**Candidates from crystals of space group P4/mmm that contain iodine for a given effective hole mass**

Target: an effective hole mass of 0.669 mₑ, within 0.020 mₑ, for one of 10 crystals of space group P4/mmm that contain iodine. Calculations are done one at a time with PBE in VASP.

Earlier calculations give the band gap of each candidate:

```
candidate  band gap (eV)
Rb2SnPbI6           0.84
NaTlI2              2.19
CsPbI2Br            1.52
Li6Se2ICl           3.33
Cs2SnPbI6           0.87
CsGeIBr2            0.61
K2SnPbI6            0.82
CsSnICl2            0.51
Cs2GePbI6           0.86
RbPbI2Br            1.49
```

Guide for the choice: in earlier results for crystals of space group P4/mmm that contain iodine, band gap and effective hole mass mostly rise together.

For CsGeIBr2, taken first, the effective hole mass is 0.073 mₑ. The result is below target. Next comes NaTlI2, whose band gap is larger at 2.19 eV, and it gives 0.658 mₑ. Match found. The search ends with this crystal.